### Search over biaxial strain in the (10-10) plane for a target density of Zn3CdS4 (P3m1)

Which biaxial strain in the (10-10) plane gives Zn3CdS4 (P3m1) a density of 4.219 g/cm³, to within 0.007 g/cm³? This is determined by calculations with PBE in the unnamed plane-wave code. Only the settings -0.75, 0, +0.75 and +1.5 % are available for runs.

Starting at 0 % gives 4.206 g/cm³.

Because stretching a crystal usually lowers its density, a value that is too low calls for a move toward -0.75 %. That run gives 4.242 g/cm³.

No setting meets the tolerance. -0.75 % and 0 % are neighbours and bracket the target of 4.219 g/cm³, but neither result is close enough. The closest is 0 %, with 4.206 g/cm³. Linear interpolation between the two reaches 4.219 g/cm³ at about -0.27 %.